### Crystals of space group I-42d with a desired band gap

Using the unnamed code with r2SCAN+D3(BJ), we screen 10 crystals of space group I-42d one by one for a band gap of 0.44 eV within 0.10 eV.

The mean nearest-neighbour distance of each candidate is known from earlier calculations, as listed below.

```
candidate	mean nearest-neighbour distance (Å)
ZnSnAs2	2.49
InAgS2	2.49
GaCuSe2	2.40
SiO2	1.61
SiS2	2.13
GaAlP2	2.36
Tl2GeTe	2.75
CuBS2	2.02
SiSe2	2.28
CuInS2	2.34
```

Earlier results for crystals of space group I-42d show that a larger mean nearest-neighbour distance mostly goes with a smaller band gap, which guides the choice. First, SiSe2 is calculated: 2.79 eV. To lower the result, the next candidate has a larger mean nearest-neighbour distance: Tl2GeTe at 2.75 Å, yielding 0.00 eV. Since the value lies below the target, we turn to ZnSnAs2, whose mean nearest-neighbour distance is smaller at 2.49 Å. It gives 0.41 eV. This crystal meets the target of 0.44 eV, ending the search after three runs.